I looked for one of 10 crystals of space group R3m with a minimum optical phonon frequency of 97.02 cm⁻¹ within 2.00 cm⁻¹, calculating the candidates one by one with PET-OMat-S in UPET 0.3.1. Earlier calculations already give us the bulk modulus for every candidate, listed here:

```
candidate	bulk modulus (GPa)
ZnAlPS	73.94
AlCuBrN	43.73
Y3Sc3AlN7	174.37
AlGa6As4N3	78.40
Ga5AsN4	123.80
Zr3HfCN3	232.06
HfTaVC2	217.45
Si3Ge5Sn2	57.72
ZrHfAl4C5	183.95
Al3In2SbAs4	54.43
```

Among crystals of space group R3m, a higher bulk modulus usually goes with a higher minimum optical phonon frequency, at least in earlier results. That steered which candidates I picked. Al3In2SbAs4 was calculated first and gave a minimum optical phonon frequency of 33.01 cm⁻¹. Since the result is below the target, I picked HfTaVC2, whose bulk modulus is higher, at 217.45 GPa. It came out at 104.73 cm⁻¹. A straight line through the last two results puts the target at a bulk modulus of about 199.93 GPa. Of those left, ZrHfAl4C5 comes nearest with 183.95 GPa, and it gave 97.58 cm⁻¹. This crystal fits the target, so no further candidates needed checking.